**The density of BN (P6_3/mmc) as a function of biaxial strain in the (0001) plane**

For BN (P6_3/mmc), which biaxial strain in the (0001) plane brings the density to 2.282 g/cm³, give or take 0.006 g/cm³? We find out by running GFN1-xTB in tblite 0.8.0. In this set of calculations, runs are possible at -3, -2, -1 and 0 % and nowhere in between.

At 0 %, the first result is 2.242 g/cm³. We are too low at the moment. Recall that stretching a crystal usually lowers its density. Following that, we try -2 % next, which gives 2.323 g/cm³. A straight line through the last two runs reaches the target at about -1.0 %. The nearest available setting is -1 %, and it gives 2.282 g/cm³. That meets the target, so we stop after three runs.